## Matching a set mean nearest-neighbour distance for Ta3VN4O4 (Cm) by varying the strain along [010] under uniaxial stress

To find the strain along [010] under uniaxial stress giving Ta3VN4O4 (Cm) a mean nearest-neighbour distance of 1.8954 Å (tolerance 0.0010 Å), a series of r2SCAN calculations was carried out in VASP. The settings open to calculation are limited to -3, -1.5, 0, +1.5 and +3 %.

A first run at 0 % yields 1.8924 Å. At this stage the result is too low. It is known that stretching a crystal usually moves its atoms apart, so the search moved to +3 %, which gave 1.9024 Å. A straight line through the last two runs reaches the target at about +0.9 %. The nearest available setting is +1.5 %, which gives 1.8989 Å. The search ends without a match. Settings 0 % and +1.5 % are neighbours whose results bracket 1.8954 Å, yet both fall outside the tolerance. Of the two, 0 % comes closest at 1.8924 Å. Linear interpolation puts the target at roughly +0.7 %.